## Screening elemental crystals for a specified Young's modulus

For 11 elemental crystals, the aim was to find one with a Young's modulus of 207 GPa, within 10 GPa. The Young's modulus was obtained one candidate at a time, with TPSS in VASP.

Earlier calculations have already provided the volume per atom of every candidate. These values are listed here:

<table>
<tr><th>candidate</th><th>volume per atom (Å³)</th></tr>
<tr><td>Rh (fcc)</td><td>13.8</td></tr>
<tr><td>Ir (fcc)</td><td>14.3</td></tr>
<tr><td>W (bcc)</td><td>16.0</td></tr>
<tr><td>Sb (Pm-3m)</td><td>29.6</td></tr>
<tr><td>Au (fcc)</td><td>17.5</td></tr>
<tr><td>Bi (Pm-3m)</td><td>34.5</td></tr>
<tr><td>Pd (fcc)</td><td>14.9</td></tr>
<tr><td>Ti (fcc)</td><td>17.0</td></tr>
<tr><td>Ge (Pm-3m)</td><td>18.4</td></tr>
<tr><td>Ta (bcc)</td><td>17.9</td></tr>
<tr><td>Al (fcc)</td><td>16.1</td></tr>
</table>

The candidates were chosen with the help of earlier results for elemental crystals, in which a larger volume per atom mostly goes together with a lower Young's modulus. First, Rh was calculated, with a result of 418 GPa. To bring the result down, Ta was taken next, as its volume per atom of 17.9 Å³ is larger. It gave 206 GPa. This agrees with the target of 207 GPa within the tolerance, and the search was concluded with this crystal. In total, two runs were made.